The target is a bulk modulus of 114 GPa, within 5 GPa. The candidates are 12 crystals of space group P4/nmm. They are calculated one after the other with r2SCAN in the unnamed code.

Below are the candidates with their mean nearest-neighbour distance, taken from earlier calculations.

| candidate | mean nearest-neighbour distance (Å) |
|---|---|
| ZrTiCu | 2.706 |
| ThSbTe | 3.241 |
| YTiSn | 2.973 |
| ThSbS | 2.899 |
| TaPO5 | 1.609 |
| TaRuGe | 2.609 |
| ThSbSe | 3.038 |
| LaRuC | 2.416 |
| ZrIrP2 | 2.556 |
| TaSeN | 2.368 |
| ZrTiAg | 2.857 |
| Cr4AlGa | 2.444 |

For crystals of space group P4/nmm, mean nearest-neighbour distance and bulk modulus mostly move in opposite directions in earlier results. A larger mean nearest-neighbour distance thus points to a lower bulk modulus. This rule is limited to crystals of space group P4/nmm.

First comes TaPO5. The calculated bulk modulus is 146 GPa. The result is above the target, so we pick a crystal with a larger mean nearest-neighbour distance. This is TaSeN, with 2.368 Å. It yields 189 GPa. TaSeN does not follow the rule of thumb. Its result lies further from the target. The mean nearest-neighbour distance is clearly not the only factor, and the search goes on. Since the result is too high, the next choice is ThSbSe, with a larger mean nearest-neighbour distance of 3.038 Å. The calculation gives 84 GPa. A straight line through the two latest results hits the target at a mean nearest-neighbour distance of roughly 2.847 Å. The best match left is ZrTiAg with 2.857 Å. Its value is 114 GPa. The result matches the target within the tolerance. The search ends with this crystal after four runs.